## Search among crystals of three elements for a target maximum zone-centre phonon frequency without LO shift

Among 8 crystals of three elements, one with a maximum zone-centre phonon frequency without LO shift of 320.60 cm⁻¹ within 20.00 cm⁻¹ is searched for. Each candidate is calculated in turn with PBE using Quantum ESPRESSO.

The volume per atom of each candidate is known from earlier calculations and is listed below.

```
candidate	structure	volume per atom (Å³)
MnPdSb	half-Heusler	20.070
SrTiO3	I4/mcm	12.195
GaInO3	R3c	11.471
GaIn2Sb3	P3m1	34.367
NiRuSi4	P4/mmm	14.255
MgHgS2	P3m1	25.002
Al3As2P	I-4m2	22.618
MgSiAs2	I-42d	24.119
```

In choosing among the candidates, use is made of the observation that, for crystals of three elements, a larger volume per atom mostly goes with a lower maximum zone-centre phonon frequency without LO shift.

The search starts with Al3As2P, for which 416.28 cm⁻¹ is obtained. Too high. A larger volume per atom is chosen next, that of MgHgS2 (25.002 Å³), which yields 310.43 cm⁻¹. This matches 320.60 cm⁻¹ within the tolerance, so the search is concluded with this crystal.